## Which strain along [0001] under uniaxial stress brings the volume per atom of Na2Sr2CS (P-6) to a set value

For Na2Sr2CS (P-6), the volume per atom is to be brought to 21.708 Å³, within 0.030 Å³, by choosing the strain along [0001] under uniaxial stress. Calculations with PBEsol in VASP at different settings settle the question. Here the available settings are -1.5, 0, +1.5 and +3 %, and results exist for no others.

We begin at +1.5 % and obtain 21.640 Å³. The result up to now is too low. It is known that stretching a crystal usually gives it more volume, so the setting should be changed in that sense, and we therefore try +3 %, obtaining 21.814 Å³. Although 21.708 Å³ falls between the results for the neighbouring settings +1.5 % and +3 %, neither of them comes within the tolerance, so the search ends without a match. Of the two, +1.5 % comes closest with 21.640 Å³, and interpolating linearly between them puts the target near +2.1 %.